**The ionisation energy of films that contain tin: finding a match to a target**

The target is an ionisation energy of 6.288 eV, within 0.100 eV, among 9 films that contain tin. Each candidate is calculated separately with MS2 in VASP. These calculations use structures previously relaxed with r2SCAN. Earlier calculations give the band gap of each candidate:

| candidate | crystal structure | film | band gap (eV) |
|---|---|---|---|
| SnS2(110) | I-42d | 11.7 Å | 1.974 |
| GeSnO4(001) | I4_1/a | 10.7 Å | 1.661 |
| SnO2(0001) | P3_221 | 10.4 Å | 2.067 |
| Si2GeSn(11-20) | R3m | 10.3 Å, H-capped | 1.404 |
| Zn2SnO4(010) | Pbam | 14.6 Å | 1.545 |
| GeSnSb2Te5(010) | Cm | 12.4 Å | 0.573 |
| HfSnS4(110) | Imma | 10.4 Å | 1.429 |
| SiSn(11-20) | wurtzite | 4.2 Å, H-capped | 3.073 |
| HfSnO4(100) | Cmmm | 6.8 Å | 2.051 |

Earlier results for films that contain tin show that those with a larger band gap mostly have a higher ionisation energy. This guides the choice. Calculated first, HfSnO4(100) gives 7.815 eV. This is more than the target, which points toward a smaller band gap. Si2GeSn(11-20), with 1.404 eV, gives 4.787 eV. Through the last two results, a straight line meets the target near a band gap of 1.725 eV. GeSnO4(001), with 1.661 eV, is closest of those left and gives 8.056 eV. A straight line through the last two results puts the target at a band gap of about 1.522 eV. Of the crystals left, Zn2SnO4(010) comes nearest (1.545 eV), and it gives 6.261 eV. This is the crystal that was looked for, and the search ends.